Sb2S3 (R-3m): finding the biaxial strain in the (0001) plane that gives the wanted minimum direct gap

We calculate the minimum direct gap of Sb2S3 (R-3m) with HSE06 in PySCF 2.15.1 at several values of the biaxial strain in the (0001) plane, and stop when it reaches 0.512 eV within 0.004 eV. We relax the crystal structures with PBE+D3(BJ) before these calculations. We restrict the search to -0.75, 0, +0.75 and +1.5 %, since the setup allows runs at these settings only.

Our first run uses 0 % and returns 0.569 eV. We are above the target, but one result cannot show the direction. A second run at −0.75 % gives 0.595 eV. A straight line through the last two runs reaches the target at about +1.64 %. The nearest available setting is +1.5 %, and it gives 0.512 eV. This falls within the tolerance, which completes the search in three runs.